## Search for the pressure that yields a target mean nearest-neighbour distance in Fe2Ni (I4/mmm)

For Fe2Ni (I4/mmm), the pressure yielding a mean nearest-neighbour distance of 2.459 Å to within 0.001 Å is sought. PET-OMat-S calculations with UPET 0.3.1 are used for this purpose. No settings other than 0, 1.5, 3 and 4.5 GPa were available for the calculations.

The search is started at 0 GPa, where 2.476 Å is obtained.

Because pressure usually brings the atoms closer together and the current value was too high, 3 GPa was chosen for the next run, giving 2.459 Å. The target of 2.459 Å is thus met within the tolerance, and no further runs were required.